Crystals of space group Cm: selection by minimum direct gap

Among 11 crystals of space group Cm, one is sought whose minimum direct gap lies within 0.1 eV of 1.4 eV. The minimum direct gap is obtained candidate by candidate from LDA calculations in CP2K.

For all candidates the mean atomic mass is available in advance:

```
candidate      mean atomic mass (u)
Al3GaO6                          25
Al3GaSe6                         62
Al3GaS6                          34
AlGa2In3Se3S3                    70
Zn5PbSe3S3                       72
In4Se3S                          91
AlB5P2N4                         17
YScGaN3                          41
Al3B3PN5                         18
BiSb3Te3S3                      105
Zn5Se2S3                         58
```

In earlier results for crystals of space group Cm, those with a higher mean atomic mass have mostly shown a smaller minimum direct gap. The search makes use of this. The first candidate is Al3B3PN5, with a minimum direct gap of 1.7 eV. The result exceeds the target. The next candidate is therefore Al3GaO6, whose mean atomic mass is higher at 25 u, and it yields 4.0 eV. With Al3GaO6, the search moves away from the target despite the rule of thumb, indicating that more than the mean atomic mass matters. With the result above the target, BiSb3Te3S3 follows, having a mean atomic mass of 105 u, which is higher. Its result is 0.3 eV. Linear estimation from the last two results points to a mean atomic mass near 81 u. Zn5PbSe3S3, whose mean atomic mass is 72 u, is the closest left, and it gives 1.5 eV. With the target of 1.4 eV met within the tolerance, the search ends here, after four runs, with this crystal.